Finding the biaxial strain in the (001) plane at which Zr3HfO8 (Amm2) reaches a target band gap

The aim is the biaxial strain in the (001) plane that brings the band gap of Zr3HfO8 (Amm2) to 4.34 eV, within 0.01 eV. Calculations with PBE in VASP answer this. The accessible settings are limited to -3, -2, -1 and 0 %.

The calculation at 0 % comes first and gives 4.12 eV. The value from the first run, made at an extreme setting, is below the target. The search therefore moves to the settings on one side, starting with −1 %, which gives 4.20 eV. From a straight line through the last two results, the target lies at about −2.7 %. We run at −3 %, the nearest setting available, and obtain 4.35 eV. This is within tolerance of the target, and the search ends.